## Tuning the mean nearest-neighbour distance of MgSc2Ga2 (P4/mbm) through the thickness of a film with (100) faces

Which thickness of a film with (100) faces brings the mean nearest-neighbour distance of MgSc2Ga2 (P4/mbm) to 2.7249 Å, within 0.0030 Å? PBEsol calculations in VASP give the answer. Runs are possible only at 3.6, 7.2, 10.9 and 14.5 Å.

First run at 14.5 Å: 2.7142 Å. The opening run took the outermost setting and fell short of the target. This leaves a single direction open. Moving to 10.9 Å gives 2.7252 Å. With 2.7252 Å at 10.9 Å, the target is reached after two runs.